This study searches among 13 crystals that contain magnesium for one with a volume per atom of 20.5 Å³, to within 0.8 Å³, calculating candidates one by one with LDA in SIESTA 5.4.2. The table below gives the known mean atomic mass of every candidate.

| candidate | structure | mean atomic mass (u) |
|---|---|---|
| MgZn3Sb2S | P4/mmm | 71 |
| Mg2SeS | Ima2 | 40 |
| Mg4AsBr5 | P-62m | 57 |
| Mg2ZnCdS4 | Pm | 44 |
| MgMnTe2 | P3m1 | 84 |
| MgZn2CuO4 | P3m1 | 35 |
| CaMg2BiN | P4/mmm | 62 |
| MgZnS2 | P4/mmm | 38 |
| MgSiP2 | Pna2_1 | 29 |
| Mg3ZnO4 | Pm-3m | 25 |
| MgSnO3 | R32 | 38 |
| MgZn7Si4 | P-43m | 50 |
| MgGeTeSe | P-6m2 | 76 |

In earlier results for crystals that contain magnesium, candidates with a higher mean atomic mass have mostly had a larger volume per atom. This is used here to narrow the choice.

We begin with Mg2ZnCdS4, for which the calculation gives 22.0 Å³. Since the last result is too high, Mg2SeS is chosen next for its lower mean atomic mass of 40 u. The calculation gives 24.1 Å³. Against the rule of thumb, Mg2SeS gave a value further from the target. The mean atomic mass alone does not decide the outcome, and the search goes on. As the result exceeds the target, we turn to a crystal with a lower mean atomic mass, namely MgSiP2 (29 u), which yields 20.6 Å³. That value is close enough to the target of 20.5 Å³, so this crystal is the one sought.